Using PBEsol in VASP 6.6.1, I vary the thickness of a film with (100) faces until the band gap of SiGeN2O (P2_1) is 2.90 eV to within 0.02 eV. My runs have to be done at one of 4.8, 9.6, 14.4 and 19.2 Å.

At 9.6 Å the result is 2.79 eV. That falls short of the target. I needed a second point to see the direction and took 19.2 Å: 2.95 eV.

The results at 9.6 Å and 19.2 Å bracket the target. I ran 14.4 Å between them and got 2.91 eV. This is within tolerance, so the search ends after three runs.

Here are all the runs described above, in the order I made them.

| thickness (Å) | band gap (eV) |
|---|---|
| 9.6 | 2.79 |
| 19.2 | 2.95 |
| 14.4 | 2.91 |